The elastic constant C11 of crystals that contain carbon and the search for a match

The search covers 13 crystals that contain carbon. The goal is an elastic constant C11 of 218.6 GPa, within 20.0 GPa. One by one, candidates get a PET-MAD-S 1.6 calculation in UPET. Past calculations have worked out the formation energy for each of these crystals. The table below collects them.

| candidate | formation energy (eV/atom) |
|---|---|
| Hf2NbMo2C5 (I4/mmm) | -0.54 |
| TiTa2NbC4 (R3m) | -0.83 |
| TiTaNbC3 (I4mm) | -0.86 |
| HfSiC2 (P-4m2) | -0.15 |
| TaRuCN (P4/mmm) | -0.17 |
| Ta2Nb3C5 (R-3m) | -0.71 |
| HfTa3C4 (Pm-3m) | -0.83 |
| Ge5Pb4C (R3m) | 0.59 |
| HgCN2 (R-3m) | 0.41 |
| Ti5C2N3 (R-3m) | -1.66 |
| Ta3NbC4 (R-3m) | -0.73 |
| Ru2Mo2As3C (P3m1) | 0.11 |
| ScTiCN (R3m) | -1.50 |

Among crystals that contain carbon, a higher formation energy mostly goes with a lower elastic constant C11, according to earlier results. The search uses this to pick the next candidate.

The search begins with Ti5C2N3. The calculation gives 480.6 GPa.

Too high. Hf2NbMo2C5 has a higher formation energy, namely -0.54 eV/atom, so it comes next. It gives 428.2 GPa.

The result is above the target. We turn to a crystal with a higher formation energy: HgCN2, at 0.41 eV/atom. Its result is 95.1 GPa.

Draw a straight line through the last two points. It reaches the target at a formation energy of roughly 0.06 eV/atom. Ru2Mo2As3C, at 0.11 eV/atom, is the closest match left. It gives 231.5 GPa.

So the search has found its crystal. It took four runs.